## Search over pressure for a target change in volume per atom in Te (P3_121)

We looked for the pressure at which Te (P3_121) has a change in volume per atom of −10.3 %, to within 0.3 %, using LDA in Quantum ESPRESSO 7.5. Runs were only possible at 1.5, 3, 4.5 and 6 GPa.

The first run, at 1.5 GPa, gave −3.3 %.

After the first run at the end of the range gave too high a value, the only settings left were on one side of it. We ran 4.5 GPa next. The result was −8.2 %.

A straight line through the last two runs reached the target at about 5.8 GPa. The nearest available setting was 6 GPa, which gave −10.2 %.

This was within the tolerance, so the search ended after three runs.

The runs described above are collected in the following table, in the order they were made.

```
pressure (GPa),change in volume (%)
1.5,-3.3
4.5,-8.2
6,-10.2
```